Here I try to find, out of 10 crystals of space group P-42m that contain nitrogen, one whose lattice parameter a is 4.6326 Å within 0.0200 Å. Each candidate is calculated separately with LDA in CP2K 2026.2. The table gives the known mean atomic mass of each candidate.

| candidate | mean atomic mass (u) |
|---|---|
| AlGaIn2N4 | 47.80 |
| ScAl2InN4 | 33.72 |
| In4AsP2N | 76.27 |
| Ga2InSbN4 | 54.01 |
| Al2InBN4 | 29.45 |
| AlGaB2N4 | 21.79 |
| Al2InAsN4 | 37.47 |
| YAl2InN4 | 39.21 |
| Al2GaInN4 | 36.82 |
| Al2GaAsN4 | 31.83 |

Among crystals of space group P-42m that contain nitrogen, those with a higher mean atomic mass have mostly shown a larger lattice parameter a in earlier results. I relied on this when selecting candidates.

Starting with Al2GaInN4, I obtain a lattice parameter a of 4.5307 Å. To bring the value up, I pick YAl2InN4, with a higher mean atomic mass (39.21 u), and get 4.6338 Å. This is the crystal I was looking for.